# Tuning the transverse strain of Sc5AlN6 (C2/m) by strain along [100] under uniaxial stress

The target is a transverse strain of -0.291 % for Sc5AlN6 (C2/m), with an accepted deviation of 0.030 %. The required strain along [100] under uniaxial stress is found from a series of SevenNet-0+D3(BJ) calculations in SevenNet. Runs are possible at the following settings only: -1, -0.5, +0.5 and +1 %.

The search is started at -1 %, where 0.275 % is found.

The next setting is +0.5 %, since the value so far is too high and a crystal that is stretched in one direction usually shrinks across it. The run with +0.5 % returns -0.134 %.

From a linear estimate based on the last two results, the target is expected near +1.08 %. The closest setting that can be used is +1 %, where -0.271 % is obtained.

The target is thereby met within the tolerance, so no further runs are made.